## Searching among crystals that contain iron for a target longitudinal speed of sound

The question here is which of 11 crystals that contain iron has a longitudinal speed of sound of 4.4 km/s, within 0.1 km/s. The longitudinal speed of sound is calculated for one candidate at a time with PET-OMat-S in UPET 0.3.1. For each candidate, the mean nearest-neighbour distance is already known from earlier calculations and is given in the following table.

```
candidate	structure	mean nearest-neighbour distance (Å)
LiFe3Co3Ge4	R3m	2.421
Al9CdFeMo	P-6m2	2.609
ScFe2BiO6	R3	2.044
Ga4Fe	Im-3m	2.413
MnFe3	Pmm2	2.408
Fe5Ni2Pd2Pt	P4mm	2.574
Fe2Co3Ni3	P-4m2	2.480
Li2FeSiO4	I-42m	1.787
Fe6CoPt	Amm2	2.488
FeNiO2	Fd-3m	2.141
FeCo3Ni2	P3m1	2.472
```

Earlier results for crystals that contain iron show that those with a larger mean nearest-neighbour distance mostly have a lower longitudinal speed of sound. This guides the choice among the candidates.

1. A first calculation for MnFe3 yields 6.7 km/s.
2. With the value too high, Al9CdFeMo follows, having a larger mean nearest-neighbour distance of 2.609 Å. It gives 4.4 km/s.

This crystal is therefore the one that was sought.